## Search among films that contain gallium for a specified ionisation energy

Among 11 films that contain gallium, a crystal with an ionisation energy of 5.016 eV (tolerance 0.050 eV) is sought. Candidates are calculated one after the other with PBEsol using SIESTA. Structural relaxation was carried out in advance with r2SCAN. The band gap of each candidate is known from earlier calculations and is listed in the following table.

```
candidate          crystal structure    film  band gap (eV)
GaInAsN(11-20)                  P3m1   7.5 Å            0.6
Ga2PN(11-20)                    P3m1   3.5 Å            2.2
Ga2InSb3(010)                   Imm2  13.5 Å            0.6
AlGaInAs3(11-20)                P3m1   8.3 Å            1.2
Al3GaBiAs3(11-20)                R3m   8.3 Å            0.8
AlGa2N3(100)                  Cmc2_1   9.5 Å            2.3
ScAl2GaO6(10-10)               P-3m1   8.2 Å            2.5
AlGaAsP(010)                      Cm  17.7 Å            1.0
GaIn4As5(11-20)                  R3m   4.2 Å            1.7
Ga3AlAs4(11-20)                 P3m1   4.0 Å            1.9
AlGa2As3(010)                   Imm2  18.1 Å            0.9
```

The choice is guided by earlier results for films that contain gallium, in which the ionisation energy is mostly higher where the band gap is larger. For GaIn4As5(11-20), the first candidate, an ionisation energy of 5.169 eV is calculated. The value exceeds the target. Next, AlGaInAs3(11-20) is chosen for its smaller band gap (1.2 eV), and 5.086 eV is obtained. A straight line through the last two results puts the target at a band gap of about 0.8 eV. Of the remaining candidates, Al3GaBiAs3(11-20) comes nearest (0.8 eV) and gives 4.730 eV. By a straight line through the last two points, the target lies near a band gap of 1.1 eV. AlGaAsP(010), with 1.0 eV, comes closest and gives 5.168 eV. A straight line through the last two results puts the target at a band gap of about 0.9 eV. Of the candidates left, AlGa2As3(010) comes nearest, at 0.9 eV. It gives 5.040 eV. AlGa2As3(010) meets the target with 5.040 eV, after five runs.